## Finding the strain along [100] under uniaxial stress at which Y3ScSi6N8O6 (Cm) has a given transverse strain

We want the transverse strain of Y3ScSi6N8O6 (Cm) to be 0.21 %, within 0.02 %. The question is which strain along [100] under uniaxial stress gives this. Calculations with SevenNet-0 in SevenNet 0.13.0 answer it. Only the following settings can be computed: -1, -0.5, +0.5 and +1 %.

The first setting is +1 %. The value there is -0.18 %.

The value so far is too low. We know that a crystal that is stretched in one direction usually shrinks across it. So the next setting is -0.5 %, on the side this points to. It gives 0.10 %.

Draw a straight line through the last two results. It meets the target near -1.09 %. We run at -1 %, the closest setting. The result is 0.20 %.

Done. The setting -1 % gives 0.20 %, which meets the target of 0.21 %.